# Searching crystals that contain barium for a wanted value of band gap

We searched among 11 crystals that contain barium for one with a band gap of 5.7 eV, within 0.2 eV, calculating the band gap of one candidate at a time with GLLB-SC in GPAW. We took the crystal structures as previously relaxed with PBEsol.

For every candidate, the mean atomic mass had been known beforehand. The table below gave it.

| candidate | mean atomic mass (u) |
|---|---|
| BaSrBrN (P2/m) | 79.7 |
| Ba2TiSnO6 (Fm-3m) | 53.7 |
| Ba4Nb2O9 (P6_3/m) | 58.6 |
| BaCa2F6 (P-3m1) | 36.8 |
| Ba2CaAs2 (Cmc2_1) | 92.9 |
| BaMg2Sb2 (P-3m1) | 85.9 |
| BaSrTi2O6 (R3m) | 41.7 |
| Ba2ZrTiO6 (Fm-3m) | 51.0 |
| BaPbO3 (P6_3/mmc) | 78.5 |
| BaHfAl2O6 (R32) | 46.6 |
| BaHfGa2O6 (I-42m) | 55.1 |

The choice was guided by earlier results for crystals that contain barium: among them, a higher mean atomic mass mostly came with a smaller band gap.

For the first candidate, Ba2ZrTiO6, the calculation gave 4.7 eV.

Since the value was below the target, the search moved to a lower mean atomic mass with BaHfAl2O6, at 46.6 u, which gave 5.8 eV.

This crystal fell within the tolerance, so the search was complete after two runs.